### Searching crystals that contain aluminium for a target band gap

Task: among 11 crystals that contain aluminium, find one whose band gap is 0.4 eV, within 0.1 eV. Candidates are computed one after another. We use PBEsol in the unnamed plane-wave code.

From earlier calculations we have the following mean nearest-neighbour distances.

| candidate | structure | mean nearest-neighbour distance (Å) |
|---|---|---|
| AlGa2P3 | I-4m2 | 2.3591 |
| InAlSb2 | Pmn2_1 | 2.6968 |
| Al2Cu3Ru3 | R-3m | 2.4566 |
| GaAlP2 | Ima2 | 2.3614 |
| NbAl5Pt2 | I4/mmm | 2.5947 |
| Al3InSb2As2 | C2 | 2.5362 |
| V5Al | Cmmm | 2.4961 |
| AlNiAg2 | F-43m | 2.6585 |
| Na2AlNiF7 | Imma | 1.9355 |
| Al2InCu3O6 | C2/m | 1.8813 |
| Al2TlAgF8 | I4/mmm | 1.9732 |

Earlier results for crystals that contain aluminium show a pattern. Those with a larger mean nearest-neighbour distance mostly have a smaller band gap. This guides the choice. The first candidate is Na2AlNiF7. Its band gap comes out as 1.4 eV. This is too high. So a crystal with a larger mean nearest-neighbour distance comes next. That is AlGa2P3, with a mean nearest-neighbour distance of 2.3591 Å. It gives 1.5 eV. This result of AlGa2P3 runs against the guide. So the mean nearest-neighbour distance is not the only thing that counts. We go on with the search. Since the value is too high, the next choice is InAlSb2, with a larger mean nearest-neighbour distance of 2.6968 Å. The calculation returns 0.5 eV. This crystal is the one we were looking for. The search ends.